**The bulk modulus of Ti3Al (P6_3/mmc) as a function of pressure**

The aim here is to find the pressure that gives Ti3Al (P6_3/mmc) a bulk modulus of 132 GPa, within 1 GPa. I ran the calculations with PBEsol in VASP 6.6.1. Runs can be done at 0, 1.5, 3 and 4.5 GPa and at no other setting.

My first run was at 0 GPa. It gave 122 GPa.

Starting from the extreme setting gave a result below the target, so there was only one direction left to go. I moved to 1.5 GPa, and the result was 127 GPa.

Drawing a straight line through the last two results, I expected the target near 3.0 GPa. The closest setting I could use was 3 GPa, which gave 133 GPa.

Since this lies within the tolerance, no further runs were needed. The search took three runs in total.